For Zn3SiO5 (P4/nmm), which share of Zn replaced by Mg gives a Debye temperature of 522.4 K, within 10.0 K? I find out by running SevenNet-l3i5 calculations in SevenNet. You can choose among 33.3, 66.7, 83.3 and 100 %, since these are the settings at which runs can be done.

I begin with 83.3 %, which yields 666.5 K.

Since the result is too high and one run shows no direction, I add a run at 33.3 %. It gives 520.2 K. That is within the tolerance, which ends the search.